The aim is to find, among 14 crystals that contain yttrium, a crystal whose effective hole mass is 0.483 mₑ within 0.100 mₑ. Each candidate is calculated in turn with PBEsol in VASP.

We list the band gap of the candidates in the table below. The values are taken from earlier calculations.

<table>
<tr><th>candidate</th><th>structure</th><th>band gap (eV)</th></tr>
<tr><td>YScAl2O6</td><td>P-3m1</td><td>3.861</td></tr>
<tr><td>YScAlInN4</td><td>Pm</td><td>0.958</td></tr>
<tr><td>Y2ScBiO6</td><td>R3</td><td>3.200</td></tr>
<tr><td>YPO4</td><td>P6_222</td><td>5.540</td></tr>
<tr><td>YSc2InN4</td><td>Cmme</td><td>0.649</td></tr>
<tr><td>Y2ZrPbO6</td><td>R32</td><td>1.932</td></tr>
<tr><td>YInN2</td><td>P2_1/m</td><td>0.738</td></tr>
<tr><td>LuYAl2O6</td><td>Fm-3m</td><td>2.929</td></tr>
<tr><td>Y2ScAlN4</td><td>P-42m</td><td>0.850</td></tr>
<tr><td>Y6AlInN8</td><td>P-42m</td><td>0.630</td></tr>
<tr><td>Y2Ga3N5</td><td>R-3m</td><td>1.227</td></tr>
<tr><td>YGa5N6</td><td>Cm</td><td>1.591</td></tr>
<tr><td>YTi2NbO8</td><td>I-4</td><td>2.449</td></tr>
<tr><td>Y3Al5N8</td><td>Cm</td><td>1.790</td></tr>
</table>

Among crystals that contain yttrium, a larger band gap mostly goes with a larger effective hole mass. This is known from earlier results. We use it to choose the next candidate.

Candidate 1 is YTi2NbO8. Its effective hole mass is 1.848 mₑ. This result is too high, so the next candidate should have a smaller band gap. It is YScAlInN4, with a band gap of 0.958 eV, and gives 0.456 mₑ. The crystal therefore meets the target. No further candidates were examined.